### Finding the pressure at which NbCu6Mo (P-6m2) reaches a target mean nearest-neighbour distance

We sought the pressure at which the mean nearest-neighbour distance of NbCu6Mo (P-6m2) reaches 2.5505 Å, within 0.0020 Å, using PBEsol calculations in VASP. Runs can be carried out only at 0, 2, 4 and 8 GPa, with no intermediate settings.

Starting at 0 GPa, we obtain 2.5635 Å. With the current value too high, the choice of the next setting follows from the fact that pressure usually brings the atoms closer together. Accordingly, 2 GPa is calculated next and yields 2.5542 Å.

The last step went in the right direction but not far enough, so we continued further to 8 GPa, which gives 2.5295 Å. The target thus lies between the results at 2 GPa and 8 GPa, so the next run was made at 4 GPa, between the two, giving 2.5455 Å. The search ends without a setting inside the tolerance. The neighbouring settings 2 GPa and 4 GPa give results on either side of 2.5505 Å, and of these, 2 GPa is the closer, with 2.5542 Å. Linear interpolation between the two gives about 2.9 GPa for the target.